At what pressure does the lattice parameter b of CaSi (Cmcm) come to 10.47 Å, within 0.02 Å? Calculations with PET-OMat-S in UPET 0.3.1 answer this. Results are available solely for 0, 2, 4, 6 and 8 GPa.

Initially, at 0 GPa, the value is 10.71 Å. The result is too high, and because pressure usually shortens the lattice parameters, the correction points toward 4 GPa. The run there gives 10.47 Å. As this lies within the tolerance, no further runs are needed. The search took two runs.